Which of 12 crystals of space group R-3c has a band gap of 2.313 eV, within 0.200 eV? The band gap is calculated for one candidate at a time, with WC in SIESTA. Earlier calculations give the formation energy for every candidate, as shown in the table.

```
candidate  formation energy (eV/atom)
ScGaO3                         −2.717
AlBiO3                         −2.210
YAlO3                          −3.605
CuBiO3                         −0.779
NbCuO3                         −2.070
SrHfO3                         −3.568
Li2Br3                         −1.308
CuAg2Sn3                        0.057
Al2O3                          −3.120
Ni2CuSn3                       −0.110
Al2S3                          −1.191
Ti2O3                          −3.094
```

Among crystals of space group R-3c, a higher formation energy mostly goes with a smaller band gap, according to earlier results. The search uses this to choose the next candidate.

The first candidate is ScGaO3, and its band gap comes out as 2.969 eV. Too high. A higher formation energy should help, so AlBiO3 (−2.210 eV/atom) comes next and yields 2.342 eV. This is the crystal that was sought, and no further candidates need to be checked.